This section looks among 13 crystals that contain zinc for one whose effective electron mass lies within 0.010 mₑ of 0.434 mₑ. Each candidate was calculated in turn with mBJ in VASP. The geometry of each crystal comes from a prior relaxation with r2SCAN.

I list below the minimum direct gap of the candidates, as known from earlier calculations.

```json
[
  {"candidate": "Zn3BeSeS3", "structure": "R3m", "minimum direct gap (eV)": 3.733},
  {"candidate": "Zn2GePb2O8", "structure": "C2/m", "minimum direct gap (eV)": 1.884},
  {"candidate": "Zn4CdS5", "structure": "P3m1", "minimum direct gap (eV)": 2.811},
  {"candidate": "Mg2ZnCdO4", "structure": "Pm", "minimum direct gap (eV)": 2.861},
  {"candidate": "Zn2Pb3Te4Se", "structure": "C2/m", "minimum direct gap (eV)": 0.864},
  {"candidate": "MgZnAl4O8", "structure": "F-43m", "minimum direct gap (eV)": 6.298},
  {"candidate": "Zn4TeSe3", "structure": "P3m1", "minimum direct gap (eV)": 1.845},
  {"candidate": "ZnTlF3", "structure": "cubic perovskite", "minimum direct gap (eV)": 5.401},
  {"candidate": "NaZnCO3F", "structure": "P-6m2", "minimum direct gap (eV)": 6.021},
  {"candidate": "Zn2AlAgSe4", "structure": "I-42m", "minimum direct gap (eV)": 2.374},
  {"candidate": "MgZnCd2S4", "structure": "P3m1", "minimum direct gap (eV)": 2.969},
  {"candidate": "CdZnS2", "structure": "P3m1", "minimum direct gap (eV)": 2.617},
  {"candidate": "CaZnO2", "structure": "R3m", "minimum direct gap (eV)": 3.657}
]
```

In earlier results for crystals that contain zinc, those with a larger minimum direct gap mostly had a larger effective electron mass. I relied on this when choosing the next candidate.

I began with Zn2AlAgSe4, which gave 0.199 mₑ.

The value was too low. NaZnCO3F has a larger minimum direct gap (6.021 eV) and gave 0.574 mₑ.

This is too high, so I turned to a crystal with a smaller minimum direct gap: CaZnO2, whose minimum direct gap is 3.657 eV. It gave 0.435 mₑ.

This crystal is the one that was sought, and the search ended after three runs.